# Screening of films that contain selenium for a set electron affinity

PBEsol calculations in SIESTA are run one candidate at a time to find which of 12 films that contain selenium has an electron affinity of 3.698 eV, within 0.030 eV. All calculations start from structures relaxed with r2SCAN.

From earlier calculations, the band gap is known for every candidate:

```
candidate,crystal structure,film,band gap (eV)
Cd4Te2SeS(11-20),R3m,6.6 Å,1.65
Cu2GeSe3(100),Imm2,4.0 Å,0.81
Sn3TeSeS(11-20),P3m1,6.4 Å,0.57
ZrSeO(100),P4/nmm,9.1 Å,1.09
Cd3TeSe2(110),Cmc2_1,8.7 Å,1.65
InAgSe2(110),I-42d,6.6 Å,1.50
ZrHfSe4(010),P2_1/m,7.9 Å,0.84
Lu2Se3(010),Immm,11.0 Å,1.46
ZnSe(11-20),wurtzite,6.1 Å,2.62
Pb2SeS(100),P4/nmm,8.6 Å,1.10
Cd5SeS4(11-20),R3m,4.2 Å,2.32
Cd5TeSe2S2(100),I-4m2,4.3 Å,1.74
```

In earlier results for films that contain selenium, crystals with a larger band gap mostly show a smaller electron affinity, and the candidates are chosen accordingly. First, Cd4Te2SeS(11-20) is calculated, giving 3.877 eV. Since the result is too high, Cd5TeSe2S2(100) is chosen for its larger band gap (1.74 eV). It gives 3.710 eV. That value lies within the tolerance, and the search among crystals ends here after two runs.